The question is simple: for which strain along [100] under uniaxial stress does the uniaxial stress of Y3Al2GaIn2N8 (Cm) come to 5.8 GPa, within a margin of 0.6 GPa? Calculations with PET-OMAD-S in UPET supply the answer. The calculations can only be run at a fixed set of settings, however: -2.4, -1.2, +1.2 and +2.4 %.

We begin at -2.4 %, which yields -6.8 GPa.

At this point the value is too low. It is well established that more stretching needs more tensile stress, so +1.2 % is the sensible next step. It gives 3.2 GPa.

If the last two results are joined by a straight line, the target lies at about +2.1 %. The nearest setting available, +2.4 %, gives 5.7 GPa.

That settles it: +2.4 % gives 5.7 GPa, close enough to 5.8 GPa, after three runs.